Here the goal is a band gap of 1.38 eV, to within 0.09 eV, and the candidates are 15 crystals of four elements. Using LDA in PySCF, we calculate them one at a time. These calculations start from structures that had already been relaxed with another method, PBEsol. The table below gives the mean atomic mass, which is known for all candidates:

```
candidate,mean atomic mass (u)
K4TaAlCl12 (R-3m),43.87
LaScAl2O6 (R32),33.38
Sn2TeSeS2 (Pm),84.69
Ba2ZnMoO6 (Fm-3m),53.20
BaCuSeF (P4/nmm),74.71
Hf3Co3SiGe2 (P-6),98.40
InBSbAs (P3m1),80.58
Ta2InSnS4 (P-6m2),90.46
Cs2AgSbCl6 (Fm-3m),70.81
BaZrCl2O2 (P4mm),55.24
AgBi2S3Br (P2_1/m),100.27
AlIn3AsP3 (P3m1),67.41
SnGeSiC (Pmm2),57.86
La2AuPt3Sn4 (Amm2),153.49
Ta3WMo4N4 (P4mm),97.21
```

Earlier results for crystals of four elements offer a useful guide: those with a higher mean atomic mass mostly have a smaller band gap.

The search begins with La2AuPt3Sn4, giving 0.00 eV.

Since the value falls short, we look for a lower mean atomic mass and choose AgBi2S3Br, with 100.27 u. Its result is 0.37 eV.

That is too low, so the next pick has a lower mean atomic mass: BaCuSeF, at 74.71 u. It gives 1.36 eV.

This crystal fits the target of 1.38 eV, and the search ends here.